### Adjusting share of Ga replaced by B to reach a chosen lattice parameter a in GaAs (zinc blende)

This search varies the share of Ga replaced by B for GaAs (zinc blende). The target lattice parameter a is 5.0325 Å, within 0.0400 Å. Each run is a calculation with TPSS in VASP. The available settings are 0, 25, 75 and 100 %. No other setting can be run.

Run 1 is at 100 %. It gives 4.8091 Å. The first run used a setting at one end of the range. Its value was too low. Only settings on one side remain. The next run uses 25 %. It gives 5.4857 Å. From the last two runs, a straight line puts the target at about 75 %. At 75 %, the closest setting, the run gives 5.0467 Å. This lies within the tolerance. The search is complete after three runs.